Exercise: screening crystals that contain antimony for a target maximum lasting d-shell moment

The task is to find, among 14 crystals that contain antimony, a crystal with a maximum lasting d-shell moment of 3.62 μB, within 0.10 μB. The maximum lasting d-shell moment is computed for one candidate after another, using PBEsol+DMFT in w2dynamics 1.1.5 on the bands of Quantum ESPRESSO 7.5. The geometries used here come from an earlier relaxation with r2SCAN. The calculations assume a paramagnet at 600 K.

We already know the maximum instantaneous d-shell moment for every candidate from earlier calculations. They are collected in the following table.

| candidate | structure | max. instantaneous moment of a d shell (μB) |
|---|---|---|
| V3Rh12Sb | Im-3m | 1.86 |
| MnRhSb | half-Heusler | 3.92 |
| Rh3Sb | Cu3Au type | 1.23 |
| NaLuRhSb | P-43m | 1.13 |
| LiLuRhSb | F-43m | 1.13 |
| In2Ni3Sb | P6/mmm | 0.97 |
| Nb3Sb | Pm-3n | 1.74 |
| GaNi4Sn2Sb | I4/mmm | 0.96 |
| Mn4Co8PbSb3 | Pm-3m | 3.76 |
| NaLi2Lu3Rh3Sb3 | Imm2 | 1.13 |
| Ti2MnCoSb2 | R3m | 2.62 |
| FeSb | P6/mmm | 2.21 |
| CrWSbO | P4/nmm | 3.73 |
| ScPdSb | half-Heusler | 0.73 |

Earlier results for crystals that contain antimony show a trend. Those with a larger maximum instantaneous d-shell moment mostly have a larger maximum lasting d-shell moment. We use this to guide the choice.

The search begins with LiLuRhSb, which gives 0.00 μB. Too low. Next comes Mn4Co8PbSb3, with a larger maximum instantaneous d-shell moment of 3.76 μB. It yields 3.62 μB. That is close enough to 3.62 μB. This crystal is our answer.